This section seeks the pressure at which Al2CoNi (P4/mmm) attains a mean nearest-neighbour distance of 2.46 Å, to within 0.01 Å, using MACE-MPA-0 as implemented in MACE. Calculations are available only at 0, 4, 8, 12 and 16 GPa, so the answer can be given only in terms of these settings.

Starting at 0 GPa, the first run returns 2.48 Å.

It is established that pressure usually brings the atoms closer together. As the value found up to this point is too high, the search continued at 8 GPa, where the calculation gave 2.44 Å.

Drawing a straight line through the two most recent runs places the target at roughly 4.0 GPa, so the next run is made at the nearest available setting, 4 GPa, and gives 2.46 Å.

Since this agrees with the target of 2.46 Å within the tolerance, no further runs are needed.